# Identifying a crystal with a required longitudinal speed of sound among crystals that contain aluminium

We sought, among 12 crystals that contain aluminium, a crystal with a longitudinal speed of sound of 4.01 km/s, within 0.08 km/s. The longitudinal speed of sound was calculated for one candidate at a time with PBEsol in SIESTA 5.4.2. The mean nearest-neighbour distance of each candidate, as known from earlier calculations, is listed in the table below.

| candidate | structure | mean nearest-neighbour distance (Å) |
|---|---|---|
| AlInO3 | R32 | 1.9823 |
| AlGaSbAs | P3m1 | 2.5262 |
| Ba2TaAlO6 | P4/mmm | 2.1294 |
| AlAs | zinc blende | 2.4727 |
| TiAlAg | P3m1 | 2.8218 |
| Al2Ru | antifluorite | 2.5334 |
| Al3InP4 | P-43m | 2.4059 |
| Al3SbP2 | P3m1 | 2.4257 |
| TiAlAu | half-Heusler | 2.6199 |
| InAlSb2 | R3m | 2.7158 |
| Al2Cu | I4/mcm | 2.5161 |
| AlRh | CsCl type | 2.5817 |

The choice of the next candidate draws on earlier results for crystals that contain aluminium, in which a larger mean nearest-neighbour distance was mostly accompanied by a lower longitudinal speed of sound.

1. The first candidate is AlRh, for which the longitudinal speed of sound comes out at 6.53 km/s.
2. The value lies above the target. The next candidate, InAlSb2, has a larger mean nearest-neighbour distance of 2.7158 Å and yields 4.05 km/s.

The search thus ends with this crystal, whose value agrees with the target of 4.01 km/s within the tolerance.